We seek the biaxial strain in its plane for which the band gap of ScSbSe3 (single layer) equals 1.36 eV within 0.01 eV. The calculations are done with r2SCAN using VASP 6.6.1. Calculations could be carried out at -0.8, 0, +0.8 and +1.6 % and at no other settings.

The first run, at 0 %, gives 1.39 eV. The target is lower than this. A second point at -0.8 % is taken to find the direction. It returns 1.44 eV.

By a linear estimate, the target lies at roughly +0.48 %. The run is made at +0.8 %, the nearest available setting. It returns 1.36 eV. The result is within the tolerance. No further runs are needed.